Using PBEsol in Quantum ESPRESSO 7.5, we look for the biaxial strain in the (0001) plane that brings the minimum direct gap of Sc4InN5 (R-3m) to 1.40 eV, within 0.01 eV. The runs are restricted to -1.5, -0.75, 0, +0.75 and +1.5 %. No other settings can be used.

Starting at 0 %, the result is 1.34 eV. This is below the target. With only one point, the direction is not yet clear, so we try -1.5 % next, which gives 1.21 eV.

A linear estimate from the last two runs gives about +0.69 %. The nearest setting we can use is +0.75 %, and it yields 1.39 eV. This meets the target of 1.40 eV within the tolerance, so no further runs are needed.